The question here is which share of Te replaced by S brings the lattice parameter a of Bi5SbTe9 (Cm) to 21.29 Å, within 0.05 Å. We answer it with MACE-MPA-0+D3(BJ) calculations in MACE. Results can be obtained for 0, 11.1, 55.6, 77.8 and 100 % and nothing in between.

At 55.6 %, the first calculation comes out at 21.38 Å.

It is too high so far, but one run alone cannot tell us which way to move. A second run at 100 % gives 20.72 Å.

The target lies between the results at 55.6 % and 100 %, so the next run is at 77.8 %, in between. It gives 21.14 Å.

The target of 21.29 Å turns out to lie in a gap between two neighbouring settings, 55.6 % and 77.8 %. Neither result is within the tolerance, so no setting qualifies. The closer one is 55.6 %, with 21.38 Å, and a straight-line estimate between them places the target at about 64 %.